Calculations with PBEsol in VASP locate the share of S replaced by Te that brings the density of LaS (rock salt) to 5.832 g/cm³, within 0.050 g/cm³. The runs are restricted to 0, 25, 50, 75 and 100 %.

The search starts at 75 %, with 6.540 g/cm³. To learn which way lowers the value, which is too high, a second run at 100 % follows, with 6.788 g/cm³. A straight line through the last two runs reaches the target at about 4 %, and the nearest available setting, 0 %, gives 5.811 g/cm³. The target is reached at 0 %, with 5.811 g/cm³, after three runs.